The aim is to find the strain along [001] under uniaxial stress at which B2PN (P-4m2) has a bulk modulus of 228.85 GPa, to within 0.50 GPa. The runs use PBEsol in Quantum ESPRESSO. Only a fixed set of settings can be run here: -1, -0.5, 0, +0.5 and +1 %.

Run one is at 0 % and yields 231.53 GPa. That is too high. One run alone does not tell which way to go, so the next is at +1 %. It gives 226.18 GPa. A linear estimate from the last two points puts the target near +0.50 %. We run the closest available setting, +0.5 %, and get 228.87 GPa. This meets the target, and we stop.

The table below lists every run so far, earliest first.

\begin{tabular}{lr}
\hline
strain (\%) & bulk modulus (GPa) \\
\hline
0 & 231.53 \\
1 & 226.18 \\
0.5 & 228.87 \\
\hline
\end{tabular}